Search among 16 films that contain aluminium for one with an electron affinity of 5.41 eV, with a tolerance of 0.09 eV. The electron affinity of each candidate is calculated in turn, with LDA in VASP 6.6.1.

The table below collects the band gap of each candidate, known from previous calculations.

```
candidate           crystal structure    film  band gap (eV)
Al3Sb2As(010)                    Imm2  19.0 Å          0.530
GaAlP2(100)                     P-4m2   9.6 Å          0.821
Al3In2As3P2(11-20)                R3m   8.1 Å          1.102
NbAlO4(010)                      Cmmm   9.7 Å          1.419
Al5AsP4(11-20)                    R3m   5.8 Å          0.302
Al2AsP(11-20)                    P3m1   3.9 Å          2.025
AlGa2Sb3(11-20)                  P3m1   4.3 Å          1.058
AlIn3As4(010)                      Cm  10.5 Å          0.743
Al2BiAs(11-20)                    R3m   8.4 Å          0.664
AlGaO3(100)                      C2/m   5.8 Å          3.197
ScAlO3(11-20)                     R3c   5.0 Å          4.001
GaAl3As4(11-20)                   R3m   4.0 Å          1.733
ScZnAlO4(11-20)                   R3m   4.8 Å          2.915
AlInS3(10-10)                P6_3/mmc  13.5 Å          0.764
Al3As2P(100)                    I-4m2   9.9 Å          0.739
GaAlAs2(010)                       Cm  11.9 Å          1.261
```

Previous data on films that contain aluminium link a larger band gap to a smaller electron affinity in most cases, and that steers which candidate comes next. The search starts with Al2AsP(11-20), whose electron affinity comes out at 3.99 eV. Below target, so the next pick is Al5AsP4(11-20), whose band gap, 0.302 eV, is smaller. Result: 5.37 eV. Found it. This crystal meets the tolerance after two runs.